### Al2InN3 (Cmc2_1): strain along [001] under uniaxial stress needed for a given minimum direct gap

For Al2InN3 (Cmc2_1), the question is which strain along [001] under uniaxial stress gives a minimum direct gap of 1.597 eV within 0.006 eV. Each run is a PBEsol+D3 calculation in SIESTA. The crystal structures were relaxed beforehand with r2SCAN. The answer is limited to the computed settings, which are -1.5, -0.75, 0, +0.75 and +1.5 %.

A first calculation at +0.75 % yields 1.562 eV.

Below target, direction unknown: a run at 0 % gives 1.597 eV. This is within the tolerance of the target, and the search ends after two runs.